## AlInS3 (Cm): band gap against strain along [010] under uniaxial stress

For AlInS3 (Cm), the band gap depends on the strain along [010] under uniaxial stress. Using TASK in GPAW 26.7.0, we search for the strain along [010] under uniaxial stress that gives 1.87 eV, within 0.02 eV. The geometries used here come from an earlier relaxation with PBE+D3(BJ). Consider only -3, -2, -1 and 0 %, since runs at any other setting are not possible here.

Start with 0 %. The result is 2.08 eV.

The first value is too high, and it was obtained at an end of the range. Only one direction is left. Setting -1 % gives 2.00 eV.

A linear estimate based on the last two runs gives about -2.6 %. At -3 %, the nearest available setting, the result is 1.76 eV.

From the last two runs, a linear estimate gives -2.1 %. The run at the nearest setting, -2 %, yields 1.88 eV.

This lies within the tolerance, and the search ends.